At which biaxial strain in the (0001) plane does the mean nearest-neighbour distance of Co3Pd (R-3m) reach 2.494 Å, within 0.001 Å? Calculations with PBE in VASP answer this. We are restricted to the settings -2.25, -1.5, -0.75 and 0 %, since these are the only ones for which calculations can be run.

Starting at 0 %, we find 2.498 Å. It helps here to recall that stretching a crystal usually moves its atoms apart. The value obtained so far is too high, so the next run uses -0.75 %, on the side this indicates, and yields 2.494 Å. The target of 2.494 Å is thus met within the tolerance, and the search ends.